At which pressure does the density of CdS (zinc blende) reach 5.256 g/cm³, within 0.030 g/cm³? Calculations with PBEsol in Quantum ESPRESSO answer this. Calculations are available only at 0, 2, 4, 6 and 8 GPa.

Starting at 2 GPa gives 4.984 g/cm³. The current value is too low. It is known that pressure raises the density, so the search moves to 6 GPa and obtains 5.240 g/cm³. The target 5.256 g/cm³ is met within the tolerance, which ends the search after two runs.